# Adjusting biaxial strain in the plane normal to [111] to reach a specified volume per atom in SrTiO3 (cubic perovskite)

At which biaxial strain in the plane normal to [111] does the volume per atom of SrTiO3 (cubic perovskite) reach 11.39 Å³, within 0.01 Å³? Calculations with LDA in the unnamed plane-wave code are used to find it. Calculations are limited to -1.5, -1, -0.5 and 0 %.

A first calculation at 0 % yields 11.45 Å³. Because stretching a crystal usually gives it more volume, a value that is too high calls for a move toward -1 %. That run gives 11.30 Å³. A straight line through the last two runs reaches the target at about -0.40 %. The nearest available setting is -0.5 %, which gives 11.38 Å³. This matches the target within tolerance. Three runs in total.